We determine the biaxial strain in the (001) plane for which the volume per atom of CuO (P4_2/mmc) comes to 10.89 Å³, within 0.03 Å³, by a sequence of calculations with PBEsol in VASP. At settings other than -2.4, -1.2, 0, +1.2 and +2.4 %, no runs could be done.

The calculation at 0 % serves as a starting point and gives 10.71 Å³.

It is known that stretching a crystal usually gives it more volume. With the current value too low, the search therefore moves to +2.4 %, where the result is 11.03 Å³.

A straight line through the last two runs reaches the target at about +1.4 %. The nearest available setting is +1.2 %, which gives 10.87 Å³.

The result therefore agrees with the target of 10.89 Å³ within the tolerance, and no further run is needed.